## Screening crystals with the Heusler structure for a target mean nearest-neighbour distance

Among 15 crystals with the Heusler structure, the search looks for one with a mean nearest-neighbour distance of 3.236 Å, within 0.030 Å. Each candidate is calculated separately with PBE in the unnamed plane-wave code. The table below gives the known mean atomic mass for every candidate.

| candidate | mean atomic mass (u) |
|---|---|
| ZnCd2Ag | 99.52 |
| VNi2Sn | 71.76 |
| FeCo2Si | 50.45 |
| TiAl2Pt | 74.23 |
| GdLuIn2 | 140.47 |
| LaInAg2 | 117.37 |
| ZnNi2Ge | 63.85 |
| MnNi2Ge | 61.24 |
| Zn2AgAu | 108.90 |
| LuYIn2 | 123.38 |
| MnGaCo2 | 60.63 |
| VCo2Si | 49.22 |
| Zn2CuAu | 97.82 |
| CrCo2Si | 49.49 |
| Ta2InMo | 143.17 |

Among crystals with the Heusler structure, a higher mean atomic mass mostly goes with a larger mean nearest-neighbour distance, according to earlier results. This guides the choice of candidates.

First calculated is VCo2Si. Its mean nearest-neighbour distance comes out as 2.456 Å. Since the value is below the target, a crystal with a higher mean atomic mass is chosen next. This is GdLuIn2, at 140.47 u, and it gives 3.252 Å. The result is close enough to the target, and the search stops at this crystal.